Search over biaxial strain in the (001) plane for a target in-plane stress in GaSb (zinc blende)

At what biaxial strain in the (001) plane does the in-plane stress of GaSb (zinc blende) come to -1.0 GPa, within 0.2 GPa? To answer this, we ran calculations with PBEsol in the unnamed code at a sequence of settings. Our runs are restricted to -2, -1, +1 and +2 %, which means any answer must come from among these points.

The first run, at +1 %, gave 0.8 GPa. Since more stretching needs more tensile stress, and the value found so far was too high, the search shifted to -2 %, where the result was -1.8 GPa. The last two runs, joined by a straight line, point to about -1.1 %. At -1 %, the nearest setting we could use, the calculation gave -0.9 GPa. This lies within the tolerance, so the search ended here after three runs.